# Screening crystals that contain gallium for a set effective hole mass

This search runs through 12 crystals that contain gallium, one PBEsol calculation in SIESTA at a time, until an effective hole mass of 0.489 mₑ, within 0.070 mₑ, turns up. The following table collects the band gap of each candidate, as known from earlier calculations.

```
candidate    structure  band gap (eV)
Ga2In3As2P3         Cm            0.4
AlGaAsP           Pmm2            1.2
Y2ScGaN4          C2/m            0.5
YGaIn2O6            R3            2.1
Ga2InP3           P3m1            1.0
Al7GaN8             Cm            3.9
Al2Ga4As3P3         C2            1.4
Ga2S3               Cc            1.9
AlGa4InN6           Cm            1.5
AlGa2As2P         Imm2            1.3
Sc7GaN8           Pmm2            2.3
YScAlGaN4         P2/m            0.7
```

Earlier data on crystals that contain gallium suggest that the band gap and the effective hole mass rise together: a larger band gap mostly comes with a larger effective hole mass. The choice of candidates follows this. For AlGa2As2P, the first candidate, the calculation returns 0.169 mₑ. That is too low, so we pick a crystal with a larger band gap: Ga2S3, with 1.9 eV. It gives 0.709 mₑ. On a straight line, the target sits at a band gap around 1.7 eV. We pick AlGa4InN6, whose band gap of 1.5 eV comes closest, and obtain 0.480 mₑ. This is the crystal the search is after, found after three runs.